For Fe3Ni2Pt (C2/m), the biaxial strain in the (001) plane is sought at which the mean nearest-neighbour distance comes to 2.5170 Å within 0.0004 Å. The runs use PET-OMat-S in UPET. Calculations are available only at the following settings: 0, +1, +2 and +3 %.

At 0 %, the first run yields 2.5253 Å. A value that is too high at an extreme setting leaves one direction open. The search moves to +2 %, which gives 2.5198 Å. A straight line through the two latest runs gives about +3.0 %. Rounded to the nearest setting, +3 %, the run yields 2.5168 Å. With this value inside the tolerance, the search is complete after three runs.